Target: a density of 3.605 g/cm³ ± 0.006 g/cm³ for Mg4Te3Se (P-4m2). Parameter varied: biaxial strain in the (100) plane. Method: TPSS, VASP. No setting other than -0.75, 0, +0.75 and +1.5 % can be used in the runs.

Run 1, at 0 %, gives 3.592 g/cm³.

At this stage the result is too low, and stretching a crystal usually lowers its density. Setting -0.75 % is therefore run next. It gives 3.621 g/cm³.

The target of 3.605 g/cm³ falls between the results for -0.75 % and 0 %, which are neighbouring settings, and no available setting lies between them. Both results miss the tolerance. The better of the two is 0 %, with 3.592 g/cm³, and a straight-line estimate puts the target at about -0.34 %.